Tuning the band gap of AlN (wurtzite) by strain along [11-20] under uniaxial stress

The question is at which strain along [11-20] under uniaxial stress the band gap of AlN (wurtzite) reaches 5.467 eV, within 0.010 eV. Calculations with HSE06@PBE in GPAW 26.7.0 answer it. Geometries were taken from a PBE relaxation done beforehand. Runs are available only at -1, 0, +1 and +2 %.

At 0 %, the first run gives 5.391 eV. This lies below the target. A single run cannot show the trend, so the next run is at +2 %. The result is 5.233 eV. A straight line through the last two runs reaches the target at about -1.0 %. The nearest available setting is -1 %. It gives 5.467 eV. This is within the tolerance of the target, so the search stops.